Which pressure gives InTe (rock salt) the density we want?

I want the density of InTe (rock salt) to come to 6.93 g/cm³, within 0.05 g/cm³, and I search for the pressure that achieves this with PBE calculations in VASP. I can only run the calculations at 0, 2, 4, 6 and 8 GPa, so the answer must be picked from these settings.

Starting at 2 GPa, I obtain 6.78 g/cm³. The value so far is too low. Since pressure raises the density, I know which side to search on, and I try 6 GPa next. It gives 7.25 g/cm³. Drawing a straight line through the last two results, I expect the target near 3.3 GPa. I run the closest available setting, 4 GPa, and get 7.03 g/cm³. Neither 2 GPa nor 4 GPa gives a result within the tolerance, although they are neighbours and 6.93 g/cm³ lies between their results. There is no setting in between to try. The closest is 4 GPa, at 7.03 g/cm³, and a straight line between the two results suggests about 3.2 GPa.